# Locating a crystal with a set density among crystals of space group Fmm2

Task: find which of 12 crystals of space group Fmm2 has a density of 4.021 g/cm³, within 0.400 g/cm³. The density is calculated for one candidate at a time with SevenNet-l3i5 in SevenNet.

The mean atomic mass is already known for all candidates and is listed as follows.

| candidate | mean atomic mass (u) |
|---|---|
| TiSi3O8 | 21.68 |
| K2WBr3Cl3 | 67.57 |
| Al3CoCu2 | 44.50 |
| Al2GaIn5P8 | 59.10 |
| Al2GaInSb2As2 | 78.98 |
| Al3InAs2P2 | 50.94 |
| SiGe4Sn3 | 84.34 |
| Al2Ga2As3P | 56.14 |
| Li2VSe2 | 44.55 |
| Ta3Co2Mo | 126.11 |
| VWMoSi6 | 55.47 |
| Au12Pb3Sb | 194.19 |

Earlier results for crystals of space group Fmm2 show that those with a higher mean atomic mass mostly have a higher density. This guides the choice of candidates.

The search begins with TiSi3O8, for which the result is 1.832 g/cm³.

This is too low, so a crystal with a higher mean atomic mass is next: Li2VSe2, with 44.55 u. It gives 3.594 g/cm³.

Linear estimate from the last two points: mean atomic mass about 50.09 u. The closest remaining candidate is Al3InAs2P2, at 50.94 u, which yields 3.608 g/cm³.

Too low. Moving to a higher mean atomic mass, Al2Ga2As3P (56.14 u) is calculated and yields 4.075 g/cm³.

That matches the target of 4.021 g/cm³, so this crystal is the one sought. The search is complete after four runs.